For GeC (zinc blende), the strain along [111] under uniaxial stress giving a volume per atom of 12.43 Å³, within 0.02 Å³, was sought. The runs used PBE in CP2K. Runs were available for 0, +1.2, +2.4 and +3.6 %, and only for these.

A first run was made at 0 %. It gave 12.31 Å³. It is known that stretching a crystal usually gives it more volume. With the value too low, +2.4 % was chosen next and gave 12.55 Å³. The straight line through the last two points crossed the target at about +1.2 %. At +1.2 %, the nearest setting, the result was 12.43 Å³. Since this met the target within the tolerance, the search was complete after three runs.

The table below lists each run described above, in chronological order.

\begin{tabular}{lr}
\hline
strain (\%) & volume per atom (Å³) \\
\hline
0 & 12.31 \\
2.4 & 12.55 \\
1.2 & 12.43 \\
\hline
\end{tabular}